The biaxial strain in the (0001) plane at which Zr2NbN3 (P-3m1) reaches a given mean nearest-neighbour distance

To find the biaxial strain in the (0001) plane at which Zr2NbN3 (P-3m1) has a mean nearest-neighbour distance of 2.2298 Å (within 0.0020 Å), calculations were run with PBEsol using VASP 6.6.1. The settings covered by the runs are -2, -1, 0, +1 and +2 %. No other settings can be checked with this data.

At 0 %, the first calculation gives 2.2372 Å. Because stretching a crystal usually moves its atoms apart, a value that is too high tells us which side to search next. The next setting is -1 %, with a result of 2.2297 Å. That lies close enough to the target of 2.2298 Å, so no further runs are needed.